**Screening point defects in crystals that contain arsenic for a target defect formation energy**

Task: among 13 point defects in crystals that contain arsenic, find one with a defect formation energy of 0.8 eV ± 0.2 eV. Each candidate is calculated separately with PBE in GPAW. The candidates and their maximum shifts of a host atom, as obtained in earlier calculations:

```
candidate  crystal structure                                                                       defect  max. shift of a host atom (Å)
AlGa5As6                C222                         As vacancy (next to 1 Al and 3 Ga), cell of 23 atoms                           0.47
AlGeAsSe              P4/mmm                                          As-on-Se antisite, cell of 32 atoms                           0.07
GaInAs2                P-4m2                                            Li interstitial, cell of 33 atoms                           0.06
LiGaAsI                  R3m                                                 As vacancy, cell of 27 atoms                           0.69
MgCuAs                P4/nmm                                            As interstitial, cell of 25 atoms                           0.64
Al5AsP4                  I-4                                          Al-on-As antisite, cell of 40 atoms                           0.17
Ga3SbAs2                P3m1                            As-on-Sb antisite (site 2 of 2), cell of 36 atoms                           0.13
Ga3AlAs4                Amm2                                          As-on-Al antisite, cell of 32 atoms                           0.14
BAs                    I-4m2  B-on-As antisite, −0.8% biaxial strain in the (001) plane, cell of 32 atoms                           0.25
Al2AsP                  P3m1                                                 As vacancy, cell of 35 atoms                           0.57
Ga2AsP                   R3m                                                 As vacancy, cell of 27 atoms                           0.47
Bi3As5                   R3m                                             H interstitial, cell of 33 atoms                           0.45
LiBeAs                P4/nmm                                                 Li vacancy, cell of 47 atoms                           0.08
```

Guide for the choice: in earlier results for point defects in crystals that contain arsenic, the defect formation energy was mostly higher where the maximum shift of a host atom was larger.

The Li interstitial in GaInAs2 comes first and gives -0.2 eV.

Too low, so next comes a crystal with a larger maximum shift of a host atom: the Al-on-As antisite in Al5AsP4, at 0.17 Å. It gives 3.9 eV.

From the last two results, a linear estimate puts the target near a maximum shift of a host atom of 0.09 Å. The next candidate is therefore the Li vacancy in LiBeAs, with 0.08 Å. It gives 1.4 eV.

The linear estimate is a maximum shift of a host atom of about 0.06 Å. Of the remaining candidates, the As-on-Se antisite in AlGeAsSe comes closest with 0.07 Å, and it gives 0.6 eV.

Done: the As-on-Se antisite in AlGeAsSe, with 0.6 eV.